## The lattice parameter a of Cu2NF (P-4m2) as a function of pressure

We search for the pressure that brings the lattice parameter a of Cu2NF (P-4m2) to 2.80 Å within 0.01 Å, using revPBE+D3 in GPAW. Runs are available at 0, 5, 10 and 15 GPa and at no other setting.

We start at 0 GPa and obtain 2.87 Å.

With the value too high, the study turns to the side that the physics favours, because pressure usually shortens the lattice parameters. It runs 5 GPa and obtains 2.80 Å.

The run at 5 GPa gives 2.80 Å, which meets the target of 2.80 Å. The search takes two runs.